Picking one of the crystals of space group R3m by its elastic constant C12

Out of 9 crystals of space group R3m, I wanted one whose elastic constant C12 came to 34 GPa within 4 GPa. I ran PET-OMat-S calculations in UPET, one candidate after another. The volume per atom of each candidate was already known from earlier calculations:

| candidate | volume per atom (Å³) |
|---|---|
| Li4CuAgAs2 | 14.572 |
| FeNiPdPt | 13.636 |
| Ta3NbCo8 | 12.632 |
| GaAuTe2 | 31.900 |
| YScAl2N4 | 10.754 |
| Al2Ga3SbAs4 | 24.897 |
| ScTaPd2Ge2 | 18.761 |
| Mn2FeCuSb2 | 17.721 |
| MnCdSe2 | 27.755 |

Earlier results for crystals of space group R3m showed that those with a larger volume per atom mostly had a lower elastic constant C12, so I used that to guide the choice. First I calculated YScAl2N4. Its elastic constant C12 was 126 GPa. Since the value was too high, I went for MnCdSe2, with a larger volume per atom of 27.755 Å³. It came out at 38 GPa. With this crystal inside the tolerance, the search was complete after two runs.